Using MACE-MPA-0 in MACE, we look for the biaxial strain in the (010) plane that brings the in-plane stress of LaAgTeS (P2_1/c) to 0.576 GPa, with a tolerance of 0.100 GPa. The available settings are limited to -1.6, -0.8, +0.8 and +1.6 %.

Our first try is at +1.6 %, which gives 1.265 GPa.

Our current value is too high, and more stretching needs more tensile stress. The search therefore moves to +0.8 %, which gives 0.644 GPa. This is close enough to the target, and no further runs are needed.